For HfPbCO (P3m1), which pressure gives a lattice parameter c of 6.522 Å? Within 0.002 Å is close enough. Calculations with rev-vdW-DF2 in CP2K will tell. Calculations can be run at 0, 1.5, 3 and 6 GPa, and at no other setting.

A first calculation at 0 GPa gives 6.535 Å. So far the value is too high. Since pressure usually shortens the lattice parameters, the search moves to 3 GPa. The result is 6.513 Å. Fit a straight line to the last two points. It meets the target at about 1.8 GPa. So the next run is at 1.5 GPa, the nearest setting, and gives 6.523 Å. This is within the tolerance, so the search ends.